### Matching a required maximum zone-centre phonon frequency without LO shift across crystals of space group I-42m

The aim was to find, among 9 crystals of space group I-42m, a crystal whose maximum zone-centre phonon frequency without LO shift equals 333.42 cm⁻¹ to within 20.00 cm⁻¹. Each candidate was calculated in turn using SevenNet-0 in SevenNet.

The mean nearest-neighbour distance of each candidate, as obtained in earlier calculations, appears in the table below.

\begin{tabular}{lr}
\hline
candidate & mean nearest-neighbour distance (Å) \\
\hline
Cu2HgSnO4 & 2.0840 \\
Cu2ZnSnS4 & 2.3402 \\
Zr3HfS8 & 2.5758 \\
LiLaSn2O6 & 2.1513 \\
NaTi2BiO6 & 2.0709 \\
HfZnCu2S4 & 2.3435 \\
KLaSn2O6 & 2.1928 \\
NaLaSn2O6 & 2.1668 \\
ZnAg2GeS4 & 2.3569 \\
\hline
\end{tabular}

Among crystals of space group I-42m, earlier results show that a larger mean nearest-neighbour distance generally goes with a lower maximum zone-centre phonon frequency without LO shift. This trend guided the choice of candidates. For the first candidate, NaTi2BiO6, the calculation gave 769.77 cm⁻¹. With the result above the target, the search moved to ZnAg2GeS4, whose mean nearest-neighbour distance is larger at 2.3569 Å, and obtained 326.38 cm⁻¹. As the value lies within the tolerance, this is the crystal sought, found after two runs.